A target formation energy among crystals that contain gallium

This record follows a search through 11 crystals that contain gallium for a formation energy of -0.0696 eV/atom, within 0.0100 eV/atom. Each candidate is calculated in turn with PBE+D3(BJ), using CP2K.

Each candidate's mean atomic mass is known in advance and appears in the table below.

| candidate | structure | mean atomic mass (u) |
|---|---|---|
| Ga3In2As3P2 | Cm | 72.6 |
| Ga3In2Bi2As3 | R3m | 108.2 |
| Ga4Sb3As | Amm2 | 89.9 |
| Al4Ga2Tl6Se9S3 | Cm | 95.0 |
| Ga5As3P2 | Imm2 | 63.5 |
| GaTlS2 | P-6m2 | 84.6 |
| AlGa2As3 | C222_1 | 65.2 |
| AlGaIn2Sb3As | Amm2 | 95.8 |
| Ga4Bi2SbP | I-42m | 106.2 |
| AlGaTeSe2 | R3m | 76.4 |
| Ga2In5As6N | R3m | 84.1 |

We rely on a trend seen in earlier results for crystals that contain gallium. Those with a higher mean atomic mass mostly have a higher formation energy.

1. The first candidate is AlGa2As3, whose formation energy comes out at -0.3506 eV/atom.
2. Since the value falls short of the target, Ga4Sb3As was taken next because of its higher mean atomic mass of 89.9 u. The result is -0.1495 eV/atom.
3. Drawing a straight line through the last two results, we expect the target near a mean atomic mass of 99.7 u. AlGaIn2Sb3As, with 95.8 u, is the nearest remaining candidate and gives -0.0885 eV/atom.
4. Too low. Moving to a higher mean atomic mass, the search takes Ga4Bi2SbP, at 106.2 u, which returns -0.0636 eV/atom.

That matches the target of -0.0696 eV/atom, so this crystal is the one sought.